Among 11 crystals that contain oxygen, I searched for one with a density of 4.8 g/cm³, to within 0.1 g/cm³, calculating candidates one by one with MACE-MPA-0 in MACE.

I already have the mean atomic mass for all candidates, as follows.

```
candidate           mean atomic mass (u)
TiNbO4 (I-4m2)                     34.13
La2YSc3O9 (P3m1)                   43.04
Mg2ZnCdCu2O6 (Cm)                  37.46
CaLaBi2O6 (Fm-3m)                  69.29
BaSrZr2O6 (P4/mmm)                 50.34
Al2CO (P-6m2)                      20.49
Ca2LaRuO6 (R-3)                    41.61
PtIrO4 (Pmmm)                      75.22
ZrHfSn2O8 (P2)                     52.93
KBaNbPbO6 (F-43m)                  57.25
Sr2NbAgO6 (Fm-3m)                  47.20
```

In earlier results for crystals that contain oxygen, the mean atomic mass and the density mostly rise together, with a higher mean atomic mass usually meaning a higher density. This guides my choice. The first candidate is TiNbO4, and its density comes out as 4.5 g/cm³. Too low, so I move to a higher mean atomic mass and pick Ca2LaRuO6 (41.61 u). The result is 4.8 g/cm³. This is the crystal I was looking for.